Using UPET with PET-OMAD-S, we calculate the longitudinal speed of sound of 9 crystals of space group P-62m one by one until one comes to 3.331 km/s, within 0.100 km/s. Earlier calculations already provide the mean nearest-neighbour distance for every candidate, listed here.

```
candidate   mean nearest-neighbour distance (Å)
Zn3Cu2Au7                                2.7179
Rh5Mo                                    2.6606
Hf3Ga2Cu4                                2.5143
Mg6Se5S                                  2.6717
Mg6Te3Se2S                               2.7621
Mg4PBr5                                  2.5685
Ti6Ga2B                                  2.5078
Na2Nb3TeS6                               2.5225
TaV5N6                                   2.0361
```

Earlier results for crystals of space group P-62m show that those with a larger mean nearest-neighbour distance mostly have a lower longitudinal speed of sound. This guides the choice of candidates. Starting with Ti6Ga2B, we obtain 6.343 km/s. To bring the value down, the next candidate has a larger mean nearest-neighbour distance. This is Zn3Cu2Au7 at 2.7179 Å, giving 3.397 km/s. That meets the target of 3.331 km/s within the tolerance. The search ends here, after two runs.